The task is to find the biaxial strain in the (001) plane at which YPtSb (half-Heusler) has a strain normal to the plane of -0.92 %, within 0.20 %. The runs use PET-OMat-S in UPET. The setting must be one of -2, -1, +1 and +2 %, as no other runs are possible.

A first calculation at -1 % yields 0.87 %. So far the result is too high, and a crystal that is stretched in a plane usually gets thinner across it. This points to +1 % as the next setting. It gives -0.83 %. Since this lies within the tolerance of the target value, no further runs are needed.